**Finding the biaxial strain in the (001) plane that gives BiSbTe2Se (Cm) the right in-plane stress**

Calculations with PET-MAD-S 1.6+D3(BJ) in UPET are used to track down the biaxial strain in the (001) plane at which the in-plane stress of BiSbTe2Se (Cm) comes to 0.771 GPa, allowing a margin of 0.090 GPa. Because runs can only be performed at -2, -1, +1 and +2 %, the question comes down to choosing among these settings.

The search begins at -2 %, where the result is -0.942 GPa. It is known that more stretching needs more tensile stress. Since the value found so far is too low, the search shifts accordingly to +1 %, where the result is 0.400 GPa. On a linear estimate, the target lies at about +1.8 %. The nearest setting that can be used is +2 %, and it gives 0.779 GPa. The result sits close enough to the target to count as a hit, and the search finishes after three runs.

For reference, all of these runs are collected here in the sequence in which they were made.

| strain (%) | in-plane stress (GPa) |
|---|---|
| -2 | -0.942 |
| 1 | 0.400 |
| 2 | 0.779 |